For AlGaCu2O4 (P-3m1), we search for the biaxial strain in the (10-10) plane that gives a density of 5.484 g/cm³, with a tolerance of 0.010 g/cm³. The calculations use PBEsol in the unnamed plane-wave code. The settings we are able to run are 0, +1.2, +2.4 and +3.6 %, and no others.

Our starting point is 0 %, with a result of 5.745 g/cm³. It helps to remember that stretching a crystal usually lowers its density. Our value is too high, so +1.2 % is the next setting on the right side, and it gives 5.655 g/cm³. Drawing a straight line through the last two results, the target lies near +3.5 %. The nearest available setting, +3.6 %, gives 5.477 g/cm³. The result lies within the tolerance, which completes the search.